## Which of the crystals that contain gallium has the wanted minimum direct gap?

The question here is which of 9 crystals that contain gallium reaches a minimum direct gap of 0.57 eV, give or take 0.08 eV. We calculated the minimum direct gap one candidate at a time, using LDA in FLEUR. The geometries were relaxed first, using PBE, and then kept fixed for these calculations. We already have the mean atomic mass for all candidates. It is given in the following table.

<table>
<tr><th>candidate</th><th>structure</th><th>mean atomic mass (u)</th></tr>
<tr><td>AlGa2N3</td><td>P-3m1</td><td>34.74</td></tr>
<tr><td>Ga6AsP5</td><td>P3m1</td><td>54.01</td></tr>
<tr><td>Ga4P3N</td><td>P-4m2</td><td>48.23</td></tr>
<tr><td>Ga2AsP</td><td>P-4m2</td><td>61.34</td></tr>
<tr><td>ScGa2N3</td><td>P6_3mc</td><td>37.74</td></tr>
<tr><td>GaAlN2</td><td>P-4m2</td><td>31.18</td></tr>
<tr><td>YScGaN3</td><td>I4mm</td><td>40.93</td></tr>
<tr><td>GaInN2</td><td>P3m1</td><td>53.14</td></tr>
<tr><td>ScAl2Ga3N6</td><td>P3m1</td><td>32.68</td></tr>
</table>

Previous results for crystals that contain gallium suggest that the mean atomic mass and the minimum direct gap tend to move in opposite directions: a higher mean atomic mass mostly means a smaller minimum direct gap. We let this guide our choice.

1. The first candidate is ScAl2Ga3N6, and its minimum direct gap comes out as 2.46 eV.
2. The value is above the target, so we picked Ga6AsP5, which has a higher mean atomic mass (54.01 u). Its result is 0.79 eV.
3. Since this is too high, the next candidate should have a higher mean atomic mass. We chose Ga2AsP (61.34 u) and got 0.59 eV.

So this is the crystal we were looking for.